We look among 10 crystals of space group P31m for one whose transverse speed of sound is 5.697 km/s, to within 0.100 km/s. Each candidate is calculated separately with PBE in VASP. From earlier calculations, the mean nearest-neighbour distance of each candidate is already known:

| candidate | mean nearest-neighbour distance (Å) |
|---|---|
| MgZn5O6 | 1.9963 |
| Al2GaIn3N6 | 1.9758 |
| Zn5BeO6 | 1.8583 |
| B6As2PN3 | 1.7218 |
| ScAl5N6 | 1.9135 |
| Al3Ga2InSb6 | 2.7054 |
| Al3Ga3Sb3As2P | 2.5017 |
| Al3Ga3Sb3AsP2 | 2.4846 |
| B6Sb3AsP2 | 2.0642 |
| Al3Ga2InP6 | 2.3966 |

The choice is guided by earlier results for crystals of space group P31m, in which a larger mean nearest-neighbour distance mostly meant a lower transverse speed of sound.

The first crystal calculated is B6Sb3AsP2. Result: 4.537 km/s. Since that is too low, we pick a crystal with a smaller mean nearest-neighbour distance, namely B6As2PN3 at 1.7218 Å. It gives 5.652 km/s. That fits, so the search stops with this crystal after two runs.